This section determines the pressure for which the lattice parameter a of Mg2SiO4 (Pnma) is 10.1643 Å within 0.0100 Å. All runs use PET-OMat-S in UPET. Runs are available at 0, 1.5, 3, 4.5 and 6 GPa and at no intermediate or further settings.

At 0 GPa, the first calculation gives 10.3183 Å.

It is known that pressure usually shortens the lattice parameters. With the current value too high, this points to 1.5 GPa as the next setting. The run gave 10.2632 Å.

From the last two runs, a linear estimate gives roughly 4.2 GPa. The next run is therefore at 4.5 GPa, the nearest possible setting, and gives 10.1611 Å.

This meets the target within the tolerance. The search stops here, with three runs made in total.